## Biaxial strain in the (010) plane needed to reach a target band gap in Si3Ge3N8 (C2)

The task is to find the biaxial strain in the (010) plane at which Si3Ge3N8 (C2) has a band gap of 2.57 eV, to within 0.02 eV. The calculations use LDA in CP2K. All structures were first relaxed with PBE. Only then were the listed properties calculated, with a different method. The data set covers the settings -1, 0, +1 and +2 % and no others.

A first calculation at 0 % yields 2.80 eV. Since the result is too high and a single run gives no direction, the next calculation is at +1 %. The result is 2.70 eV. A straight line through the last two runs reaches the target at about +2.3 %. The nearest available setting is +2 %, which gives 2.58 eV. This is within the tolerance, so the search ends here.